# Tuning the mean nearest-neighbour distance of Ta3AlC2 (P6_3/mmc) by biaxial strain in the (0001) plane

This search concerned the biaxial strain in the (0001) plane needed for Ta3AlC2 (P6_3/mmc) to reach a mean nearest-neighbour distance of 2.3038 Å, within 0.0010 Å. The mean nearest-neighbour distance was calculated with MACE-MPA-0, using MACE 0.3.16. Only the settings 0, +1.2, +2.4 and +3.6 % were available for the runs.

Starting at 0 %, the first result was 2.2903 Å. Because stretching a crystal usually moves its atoms apart, and the value obtained so far was too low, the appropriate next setting was +1.2 %. It gave 2.2967 Å. A straight line through the last two runs reached the target at about +2.5 %. The nearest available setting was +2.4 %, which gave 2.3035 Å. The result lay within the tolerance of the target, so the search for 2.3038 Å was complete after three runs.